### Finding the shear strain between [010] and [001] at which Ag3Sn (Pmmn) reaches a target mean nearest-neighbour distance

The aim is to find the shear strain between [010] and [001] at which Ag3Sn (Pmmn) has a mean nearest-neighbour distance of 2.9267 Å, to within 0.0020 Å. The runs use r2SCAN in the unnamed code. Calculations can be done at 0, +1.5, +3 and +4.5 % and at no other setting.

At 0 %, the result is 2.9523 Å. We started at the end of the range, and the result came out too high. That leaves settings on one side only. Next is +1.5 %, which gives 2.9421 Å. The last step helped but fell short, so we go on to +4.5 %, which gives 2.9119 Å. A linear estimate from the last two points puts the target near +3.0 %. We run the closest available setting, +3 %, and get 2.9274 Å. That is within the tolerance, so the search stops here.

Below is a summary of the runs, in the sequence they were carried out.

\begin{tabular}{lr}
\hline
strain (\%) & mean nearest-neighbour distance (Å) \\
\hline
0 & 2.9523 \\
1.5 & 2.9421 \\
4.5 & 2.9119 \\
3 & 2.9274 \\
\hline
\end{tabular}